Picking out one of the crystals of three elements by its minimum direct gap

The question is which of 11 crystals of three elements has a minimum direct gap of 0.70 eV, within 0.08 eV. The minimum direct gap is calculated for one candidate at a time with PBE in FLEUR MaX-R8.1. The crystal structures were relaxed beforehand with PBEsol.

Each candidate comes with a known mean atomic mass, listed here.

```
candidate	mean atomic mass (u)
ZrGeO3 (cubic perovskite)	42.4
Al3BiO6 (R3)	38.6
SrTiO3 (Imma)	36.7
Pb3SeS2 (P-3m1)	127.4
YIn3N4 (C2/m)	61.2
TaNb3N4 (C2)	64.5
SiGe3O8 (Immm)	31.2
Ge2SnSe3 (Cm)	83.5
AlGa5N6 (P3m1)	38.3
Cu4BrN (P-43m)	58.0
ZrHfSe4 (P2_1/m)	97.6
```

In earlier results for crystals of three elements, those with a higher mean atomic mass have mostly had a smaller minimum direct gap, and this guides the choice here.

Pb3SeS2 was calculated first and gives a minimum direct gap of 0.29 eV. Being too low, this calls for a candidate with a mean atomic mass that is lower. ZrHfSe4, at 97.6 u, gives 0.58 eV. A straight line through the last two results puts the target at a mean atomic mass of about 85.3 u. Of the remaining candidates, Ge2SnSe3 comes closest at 83.5 u, and it gives 0.25 eV. For Ge2SnSe3 the value went the wrong way despite the rule of thumb, which shows that the mean atomic mass alone does not decide the outcome. Even so, the search goes on. As the result lies below the target, the search continues with TaNb3N4, where the mean atomic mass is lower at 64.5 u, and obtains 0.68 eV. Since this meets the target value 0.70 eV, the search is finished.